## Strain normal to the plane of NbCo2 (cubic Laves) as a function of biaxial strain in the (111) plane

For NbCo2 (cubic Laves), the biaxial strain in the (111) plane is varied until the calculated strain normal to the plane equals 0.759 % within 0.070 %. All runs use PBEsol in VASP. Calculations are available only at the following settings: -1, -0.5, +0.5 and +1 %.

The search begins at +1 %, which gives -0.684 %. The value so far is too low. Since a crystal that is stretched in a plane usually gets thinner across it, the next run uses +0.5 %, which gives -0.348 %. The linear estimate based on the last two runs is approximately -1.15 %. The closest setting that can be used is -1 %, and it yields 0.727 %. This is within the tolerance of the target, and the search ends.